Among 12 crystals that contain oxygen, we want one whose band gap is 7.76 eV, within 0.20 eV. The band gap comes from HSE06 calculations in the unnamed code, one crystal at a time.

Below is the mean atomic mass of each candidate. These values are already known.

```
candidate	mean atomic mass (u)
LiAlO2 (R-3m)	16
SiO2 (P3_121)	20
MgO (rock salt)	20
Ga2O3 (corundum)	37
Gd2O3 (P-3m1)	72
SiO2 (P6_322)	20
SiO2 (P3_221)	20
SnO (P4/nmm)	67
La2O3 (P-62m)	65
MgO (zinc blende)	20
SrO (rock salt)	52
HgCr2O4 (spinel)	53
```

This rule holds for crystals that contain oxygen in earlier results: if the mean atomic mass is higher, the band gap is mostly smaller. It guides the search.

1. We start with SrO. Its band gap comes out as 4.79 eV.
2. The result is too low. Next comes a crystal with a lower mean atomic mass. We take SiO2 (P3_121) (20 u) and get 7.81 eV.

This matches the target of 7.76 eV. The search ends here.